**Searching single layers for a target ionisation energy**

We look among 14 single layers for an ionisation energy of 6.179 eV, within 0.100 eV. The ionisation energy is computed for a single candidate at a time, using PBE+D3(BJ) in GPAW.

Earlier calculations supply one number per candidate: its band gap. The table gives these numbers.

<table>
<tr><th>candidate</th><th>band gap (eV)</th></tr>
<tr><td>Ta2GaBiSe8</td><td>0.416</td></tr>
<tr><td>Ga2In2TeS3</td><td>1.156</td></tr>
<tr><td>ZrSn2S6</td><td>0.978</td></tr>
<tr><td>ZnPS3</td><td>2.245</td></tr>
<tr><td>Y2Te2Se</td><td>0.808</td></tr>
<tr><td>ZrHf3S8</td><td>1.152</td></tr>
<tr><td>SbBr3</td><td>2.474</td></tr>
<tr><td>Hf4Se5S3</td><td>0.623</td></tr>
<tr><td>SnP2S6</td><td>1.353</td></tr>
<tr><td>BeCl2</td><td>5.856</td></tr>
<tr><td>AsP</td><td>0.623</td></tr>
<tr><td>Sb6Te8S</td><td>0.640</td></tr>
<tr><td>TiCdCl6</td><td>2.025</td></tr>
<tr><td>TiBrN</td><td>0.622</td></tr>
</table>

Earlier results for single layers show a pattern. Those with a larger band gap mostly have a higher ionisation energy. This guides the choice of the next candidate.

First up is Ta2GaBiSe8, with an ionisation energy of 5.604 eV. To bring the value up, we need a larger band gap. SnP2S6 has 1.353 eV and gives 6.199 eV. That is close enough to 6.179 eV. The search among the crystals ends here.